**Search over biaxial strain in the (0001) plane for a target density in ScAlGa2O6 (R3)**

For ScAlGa2O6 (R3) we set out to find the biaxial strain in the (0001) plane at which its density reaches 5.138 g/cm³, within 0.007 g/cm³, by calculation with MACE-MPA-0 in MACE 0.3.16. Only the settings -2.25, -1.5, -0.75 and 0 % were available for runs, and no values between them have been computed.

A first run at 0 % yielded 5.045 g/cm³.

The value obtained so far was too low, and since stretching a crystal usually lowers its density, the search moved to -1.5 %, which gave 5.139 g/cm³. This lies within the tolerance, so the search ended here after two runs.